### Finding the strain along a shortest lattice vector under uniaxial stress that gives GeSb2Te4 (single layer) the wanted electron affinity

The task here is to find the strain along a shortest lattice vector under uniaxial stress at which GeSb2Te4 (single layer) has an electron affinity of 4.05 eV, allowing 0.01 eV either way. The calculations use HSE06@PBE in GPAW. All structures come from an earlier relaxation with PBE. I can only run the calculation at the following settings: -1, 0, +1 and +2 %.

The first run, at +2 %, gives 4.13 eV. My first run used a setting at the end of the range, and its value came out too high. Only settings on one side remain, so I try +1 % next, which gives 4.05 eV. With this I have reached 4.05 eV within the tolerance, after two runs in all.